The uniaxial stress of Sc2Au2Se3O3 (C2) depends on the strain along [100] under uniaxial stress, and the task is to find the setting at which it equals 0.71 GPa within 0.10 GPa. All calculations use PBEsol in VASP. For this question, the available settings are -1, -0.5, +0.5 and +1 %. Runs at any setting in between cannot be made.

The search begins at +1 %, where the result is 1.35 GPa. More stretching needs more tensile stress, as is known from physics. With the current value too high, this fixes the side on which the next setting lies, and -0.5 % was therefore run. Its result was -0.66 GPa. Drawing a straight line through the last two runs places the target near +0.52 %. The closest setting that can be used is +0.5 %, and there the result is 0.67 GPa. This is close enough to the target to end the search, which took three runs in total.

The table below lists all of the runs described above, in the order in which they were carried out.

```json
[
  {"strain (%)": 1, "uniaxial stress (GPa)": 1.35},
  {"strain (%)": -0.5, "uniaxial stress (GPa)": -0.66},
  {"strain (%)": 0.5, "uniaxial stress (GPa)": 0.67}
]
```